The volume per atom of Al2GaBN4 (P3m1) should come to 9.46 Å³, within 0.02 Å³. The question is which pressure achieves this, and PBEsol calculations in VASP settle it. The calculations could be run only at 0, 3, 6, 9 and 12 GPa.

The search begins at 6 GPa, which gives 9.35 Å³. The value stands too low at this point. Because pressure lowers the volume per atom, the right move is clear. The search goes to 0 GPa. There it finds 9.60 Å³.

The last two runs define a straight line. It hits the target at roughly 3.4 GPa. At 3 GPa, the nearest setting, the value is 9.47 Å³. That is within the tolerance, so the search ends here.